# A target density of states near the Fermi level among crystals that contain gallium

Calculations with WC in Elk 10.4.9 are run on one candidate at a time to find which of 13 crystals that contain gallium has a density of states near the Fermi level of 0.22 states/eV per atom, within 0.02 states/eV per atom. Before the calculations, the structures were relaxed using PBEsol.

The candidates are listed below with their mean atomic mass, which is already known.

<table>
<tr><th>candidate</th><th>structure</th><th>mean atomic mass (u)</th></tr>
<tr><td>Ga2Au</td><td>antifluorite</td><td>112.14</td></tr>
<tr><td>ErGa3</td><td>Cu3Au type</td><td>94.11</td></tr>
<tr><td>TiGa</td><td>P4/mmm</td><td>58.80</td></tr>
<tr><td>Li3Ga</td><td>Fm-3m</td><td>22.64</td></tr>
<tr><td>LiGaAuPt</td><td>F-43m</td><td>117.18</td></tr>
<tr><td>GaMo3</td><td>Pm-3n</td><td>89.39</td></tr>
<tr><td>GaSb</td><td>Cmcm</td><td>95.74</td></tr>
<tr><td>LiGa3</td><td>Cu3Au type</td><td>54.03</td></tr>
<tr><td>LiGaCdPt</td><td>F-43m</td><td>96.04</td></tr>
<tr><td>TaGaP</td><td>P-62m</td><td>93.88</td></tr>
<tr><td>LiGaInPt</td><td>F-43m</td><td>96.64</td></tr>
<tr><td>GaAg</td><td>CsCl type</td><td>88.80</td></tr>
<tr><td>GaCuSn</td><td>I4mm</td><td>83.99</td></tr>
</table>

Earlier results suggest that, within crystals that contain gallium, the density of states near the Fermi level is mostly lower where the mean atomic mass is higher. This informs the next choice.

First comes Li3Ga. Its density of states near the Fermi level is 0.39 states/eV per atom. Above target. Next is TiGa, whose mean atomic mass is higher, at 58.80 u. It returns 0.68 states/eV per atom. The result for TiGa moved away from the target, against the rule of thumb, so the mean atomic mass is not all that counts. The search continues. As the value is above the target, GaCuSn is chosen next for its higher mean atomic mass of 83.99 u. It yields 0.40 states/eV per atom. Drawing a straight line through the last two points gives a mean atomic mass of roughly 100.18 u. Nearest among the rest is LiGaInPt (96.64 u), yielding 0.23 states/eV per atom. That matches the target of 0.22 states/eV per atom within the tolerance, so this is the crystal looked for, found after four runs.